Search over the biaxial strain in the (001) plane for SiGeO4 (Cmmm), target density 5.13 g/cm³, tolerance 0.01 g/cm³. Method SevenNet-l3i5+D3(BJ), program SevenNet 0.13.0. Available settings for the runs: 0, +1, +2 and +3 %. No other values can be run.

Run 1, at 0 %, gives 5.28 g/cm³. Value too high at this point. Because stretching a crystal usually lowers its density, the correction points toward +1 %. Run at +1 %: 5.20 g/cm³. From a linear estimate through the last two points, the target lies at about +1.9 %. The nearest setting available is +2 %, which gives 5.13 g/cm³. That meets the target 5.13 g/cm³ within tolerance. Search stopped after three runs.